For SnO2 (rutile), the share of Sn replaced by Ge giving a density of 6.52 g/cm³, within 0.04 g/cm³, was sought. The runs used rigid-ion Morse in LAMMPS. Runs were available for 0, 25, 50, 75 and 100 %, and only for these.

At 50 %, the starting point, the result was 6.61 g/cm³. Too high so far. The direction could not be told from one run, so a run at 0 % was added, which gave 6.97 g/cm³.

The last step went the wrong way, so 75 %, on the other side, was run next. It gave 6.41 g/cm³. The closest result was 6.61 g/cm³, obtained with 50 %. No setting fell within the tolerance: the neighbouring settings 50 % and 75 % gave results on either side of 6.52 g/cm³, and a straight line between them reached it at about 61 %.

Every run mentioned above appears in the table that follows, ordered as it was carried out.

```
share replaced (%)  density (g/cm³)
50                             6.61
0                              6.97
75                             6.41
```